Locating the biaxial strain in the (0001) plane that yields a desired band gap for AlGa7N8 (P3m1)

The aim is a band gap of 3.207 eV (tolerance 0.040 eV) for AlGa7N8 (P3m1), to be reached by varying the biaxial strain in the (0001) plane. Calculations use HSE06@PBE in GPAW. The crystal structures were relaxed beforehand with PBEsol. Calculations are available only at -2, -1, 0, +1 and +2 %.

Starting from 0 %, the calculation gives 3.382 eV.

This is too high, and one run does not show which direction lowers it. A second run at +1 % gives 3.311 eV.

Drawing a straight line through the last two results points to about +2.5 %. The run at +2 %, closest to this, gives 3.131 eV.

The target of 3.207 eV lies between the results for the neighbouring settings +1 % and +2 %, but neither is within the tolerance. The closest is +2 %, with 3.131 eV. Linear interpolation between the two places the target at about +1.6 %.